# Tuning the mean nearest-neighbour distance of InNi2Ag (P-6m2) through the share of Ag replaced by Cu

The target is a mean nearest-neighbour distance of 2.4706 Å for InNi2Ag (P-6m2). A deviation of up to 0.0040 Å is acceptable. We change the share of Ag replaced by Cu and calculate with PBEsol in VASP. Keep in mind that only a few settings are available. They are 0, 33.3, 66.7 and 100 %.

Let us start with 0 %. The result is 2.5559 Å. The first run sat at one end of the range of settings, and its result came out too high. That leaves settings on one side only. The next run, at 33.3 %, gives 2.5196 Å. Draw a straight line through the last two runs. It reaches the target at about 78 %. The nearest available setting is 66.7 %, which gives 2.5043 Å. We moved in the right direction, but not far enough. The next run is further on, at 100 %. It gives 2.4719 Å. That is what we wanted. The target of 2.4706 Å is reached within the tolerance, and the search ends after four runs.

Every run we made so far appears in the table below. The runs are listed from first to last.

```
share replaced (%)  mean nearest-neighbour distance (Å)
0                                                2.5559
33.3                                             2.5196
66.7                                             2.5043
100                                              2.4719
```